This search finds the strain along [001] under uniaxial stress that brings the volume per atom of Bi2Se (I4_1/amd) to 32.22 Å³, with a tolerance of 0.01 Å³. All runs were done with PET-MAD-S 1.6 in UPET. Only the settings 0, +0.5, +1 and +1.5 % can be used here, so any value in between has to be judged from these runs.

The first run, at 0 %, gives 32.13 Å³. At this point the result is too low. It is known that stretching a crystal usually gives it more volume. Following that, the next run uses +0.5 %, and the value there is 32.16 Å³. A straight line through the last two runs reaches the target at about +1.50 %. The nearest available setting is +1.5 %, which gives 32.23 Å³. This falls inside the tolerance, so no further runs are needed. In total the search took three runs.